This page records a search among 10 crystals that contain carbon for a maximum zone-centre phonon frequency without LO shift of 951.96 cm⁻¹ (tolerance 10.00 cm⁻¹). Each candidate was calculated individually with PET-OMAD-S as implemented in UPET. The table below gives, for each candidate, the mean nearest-neighbour distance obtained in earlier calculations.

```
candidate          mean nearest-neighbour distance (Å)
WMoSi2C4 (P3m1)                                 1.9282
SiC (Pnnm)                                      1.7382
Si5Ge4SnC2 (Pm)                                 2.1585
GeSnPbC (P3m1)                                  2.3657
HfSi2SnC2 (Imm2)                                2.1075
Nb2SiC (Pmc2_1)                                 2.2381
TiVCN (P4/mmm)                                  2.0661
Zr2HfCN2 (I4/mmm)                               2.2747
LuC2 (I4/mmm)                                   1.6563
ZrTa4C5 (Immm)                                  2.2222
```

Earlier results for crystals that contain carbon show that those with a larger mean nearest-neighbour distance mostly have a lower maximum zone-centre phonon frequency without LO shift. This tendency guides the choice of the next candidate.

1. A first calculation on TiVCN yields 644.19 cm⁻¹.
2. The next candidate is SiC, selected for its smaller mean nearest-neighbour distance of 1.7382 Å, since the previous value was too low. Its result is 949.48 cm⁻¹.

Since the value is within the tolerance, this crystal is identified as the one sought, and no further candidates need to be examined.